### Biaxial strain in the (001) plane as a control parameter for the volume per atom of TiFe2Sn (Heusler)

For TiFe2Sn (Heusler), the biaxial strain in the (001) plane required to bring the volume per atom to 13.737 Å³, within 0.020 Å³, was established by a series of PBEsol calculations with CP2K. The available settings are restricted to -1, -0.5, 0, +0.5 and +1 %.

At 0 %, a value of 13.573 Å³ was obtained.

The value obtained so far was too low. Since stretching a crystal usually gives it more volume, the search moved to +1 %, which gave 13.749 Å³.

With this value, the target is reproduced within the tolerance, and the search was terminated.